### The Debye temperature across crystals of three elements and the search for a target value

Using PET-MAD-S 1.6 in UPET, we calculate the Debye temperature of 11 crystals of three elements one by one until one reaches 236.33 K within 20.00 K.

Each candidate already has a calculated volume per atom, shown in the table.

| candidate | volume per atom (Å³) |
|---|---|
| Si10GeSn (Pm) | 21.41 |
| Ta3NbP4 (C2) | 15.78 |
| Al3CuAg (P3m1) | 16.18 |
| GaCuTe2 (P4/mmm) | 22.77 |
| TiWSn4 (Fdd2) | 21.22 |
| TiWN2 (Pmm2) | 9.86 |
| InAg2Au (P-3m1) | 18.79 |
| ZrWN (P4/nmm) | 14.16 |
| YSc2N3 (P4/mmm) | 12.53 |
| ZrTi2N3 (P2/m) | 10.49 |
| PtPb3S8 (R-3m) | 25.24 |

Earlier work on crystals of three elements shows the Debye temperature mostly falling as the volume per atom rises, so candidates with a larger volume per atom are expected to have a lower Debye temperature.

For TiWSn4, the first candidate, we obtain a Debye temperature of 273.13 K.

The result exceeds the target. We therefore pick GaCuTe2, whose volume per atom is larger at 22.77 Å³, and obtain 233.59 K.

This crystal is the one the search looks for, so it ends here.